Searching crystals of three elements for a chosen band gap

Here the task was to find, among 11 crystals of three elements, a crystal with a band gap of 0.9 eV (tolerance 0.2 eV). We worked through them one by one with GLLB-SC calculations in GPAW. We did not relax the structures in these runs. That had been done beforehand with PBE. The mean atomic mass of every candidate was already known and was listed as follows.

| candidate | mean atomic mass (u) |
|---|---|
| TlBiSe2 (R-3m) | 142.83 |
| SiGeC14 (Imm2) | 16.80 |
| TlAsF6 (R-3) | 49.16 |
| GePbCl4 (R-3m) | 70.27 |
| Cd8SeS7 (P3m1) | 75.17 |
| Ga3InN4 (Pm) | 47.50 |
| Al5InSb6 (P31m) | 81.69 |
| AlGaO3 (R32) | 28.94 |
| AlInP2 (R3m) | 50.94 |
| HfPbO3 (P4mm) | 86.74 |
| AlInAs2 (R3m) | 72.91 |

We relied on a trend from earlier results for crystals of three elements: a higher mean atomic mass mostly came with a smaller band gap.

The first candidate was Ga3InN4, and its band gap came out as 1.7 eV.

Since the result was above the target, we moved to a higher mean atomic mass and took AlInP2 (50.94 u), which gave 2.5 eV.

For AlInP2 the value went the wrong way, which showed that mean atomic mass did not tell the whole story. The search continued. Since the result was above the target, we moved to a higher mean atomic mass and took Cd8SeS7 (75.17 u), which gave 1.7 eV.

Going by a straight line through the two latest results, we wanted a mean atomic mass near 99.40 u. That pointed to HfPbO3, with 86.74 u, which gave 4.3 eV.

Against the rule, HfPbO3 ended up further from the target, a reminder that mean atomic mass was not everything. We carried on. With the result above the target, we chose TlBiSe2, which had a higher mean atomic mass at 142.83 u, and got 0.9 eV.

That matched the target of 0.9 eV, and the search ended after five runs.